Finding a crystal with a chosen maximum zone-centre phonon frequency without LO shift among crystals of space group R3m that contain nitrogen

The question is which of 12 crystals of space group R3m that contain nitrogen reaches a maximum zone-centre phonon frequency without LO shift of 730.2 cm⁻¹, to within 20.0 cm⁻¹. Each candidate is calculated in turn using PBE in VASP. Earlier calculations give the following values of mean nearest-neighbour distance for the candidates.

| candidate | mean nearest-neighbour distance (Å) |
|---|---|
| ScGaN2 | 2.0109 |
| AlAsPN | 2.0945 |
| KNO3 | 1.5866 |
| ZnGeN2 | 1.8922 |
| TiAlN2 | 1.9350 |
| Y2ScAlN4 | 2.2897 |
| GaSbN2 | 2.0299 |
| SrCaNCl | 2.6470 |
| CdSiN2 | 1.8459 |
| In2AsN | 2.3483 |
| ZnSiN2 | 1.7902 |
| YSc2InN4 | 2.3116 |

For crystals of space group R3m that contain nitrogen, earlier results show that a larger mean nearest-neighbour distance mostly goes with a lower maximum zone-centre phonon frequency without LO shift, and the choice of candidates followed this trend. For the first candidate, CdSiN2, the result is 1040.7 cm⁻¹. Since the value is too high, the next candidate is AlAsPN, with a larger mean nearest-neighbour distance of 2.0945 Å. Its result is 637.7 cm⁻¹. A linear estimate from the last two results points to a mean nearest-neighbour distance of about 2.0374 Å. The closest remaining candidate is GaSbN2, with 2.0299 Å, which gives 633.5 cm⁻¹. GaSbN2 moves the result away from the target instead of closer, so other factors besides the mean nearest-neighbour distance matter. The search goes on. Since the value is too low, the next candidate is TiAlN2, with a smaller mean nearest-neighbour distance of 1.9350 Å. Its result is 648.9 cm⁻¹. Since the value is too low, the next candidate is ZnGeN2, with a smaller mean nearest-neighbour distance of 1.8922 Å. Its result is 741.4 cm⁻¹. This is within the tolerance, and the search ended after five runs with this crystal.